The share of Pd replaced by Pt at which PdSeS (P2_1/c) reaches a target lattice parameter b

The aim is to find the share of Pd replaced by Pt that gives PdSeS (P2_1/c) a lattice parameter b of 7.619 Å, to within 0.030 Å. We run calculations with PBEsol in VASP 6.6.1 to find it. The runs are limited to 0, 25, 50, 75 and 100 %.

We begin with a run at 50 %. It gives 8.037 Å. That is too high. To find out which way to go, we make a second run at 100 %. The result is 8.295 Å. The result moved away from the target. We turn around and run at 0 %. It gives 7.604 Å. This is within the tolerance of the target, so the search ends. Between the runs, interpolation gives about 1.7 % for exactly 7.619 Å.